This search looks for a crystal with a density of states near the Fermi level of 0.71 states/eV per atom, within 0.02 states/eV per atom, among 9 crystals that contain titanium. Each candidate is calculated separately with PBE as implemented in GPAW.

The table below lists the mean nearest-neighbour distance of each candidate, taken from earlier calculations.

| candidate | mean nearest-neighbour distance (Å) |
|---|---|
| Ti2VMoSi4 (Pmm2) | 2.60 |
| ZrTi2C3 (Immm) | 2.20 |
| TiSi (Pnma) | 2.49 |
| HfTiSnN3 (P3m1) | 2.21 |
| Ti2AlGa (P4/mmm) | 2.81 |
| Ti4CS (I-4m2) | 2.15 |
| TiSi4SnC4 (P3m1) | 1.99 |
| Ti2NbN3 (Immm) | 2.13 |
| TiAlMo2 (P4/mmm) | 2.65 |

For crystals that contain titanium, earlier results indicate that the density of states near the Fermi level is mostly higher where the mean nearest-neighbour distance is larger. This trend is used to select the next candidate.

The first candidate is ZrTi2C3, with a calculated density of states near the Fermi level of 0.15 states/eV per atom. The result is too low. The next candidate therefore has a larger mean nearest-neighbour distance: Ti2AlGa, at 2.81 Å, which gives 0.81 states/eV per atom. Joining the two latest results by a straight line gives a mean nearest-neighbour distance of roughly 2.72 Å for the target. Among those left, TiAlMo2, with 2.65 Å, lies nearest. Its result is 0.71 states/eV per atom. This lies within the tolerance, which identifies this crystal as the one sought.